**GaInN2 (P3m1): setting the maximum zone-centre vibration frequency by adjusting the share of Ga replaced by Al**

The aim was a maximum zone-centre vibration frequency of 621.85 cm⁻¹ for GaInN2 (P3m1), within 4.00 cm⁻¹, by adjusting the share of Ga replaced by Al. All runs were PBE calculations in VASP 6.6.1. I should mention that I'm limited to 0, 33.3, 66.7 and 100 %, and runs at any other setting aren't possible.

The first run, at 33.3 %, gave 674.86 cm⁻¹.

Too high, then, though from one point there's no telling which way to go. I therefore did a second run at 66.7 %, which came out at 682.71 cm⁻¹.

Since the last step took the value further from the target, I switched to 0 %, on the other side, which gave 619.56 cm⁻¹.

That falls within the tolerance, so no further runs were needed.